At which pressure does the lattice parameter c of Sc2PBr (P4/mmm) reach 3.265 Å, within 0.008 Å? We answer this with calculations using PBE in CP2K 2026.2. One practical point before we go on: calculations can be done only at 0, 4, 8 and 12 GPa.

Our first run is at 0 GPa. It gives 3.329 Å.

The value so far is too high. Since pressure usually shortens the lattice parameters, the next run uses 8 GPa, and it gives 3.218 Å.

Following a straight line through the last two runs, the target should be at about 4.6 GPa. So we try 4 GPa, the nearest available setting, and get 3.270 Å.

We have hit the target of 3.265 Å closely enough, so no more runs are needed. In total the search took three runs.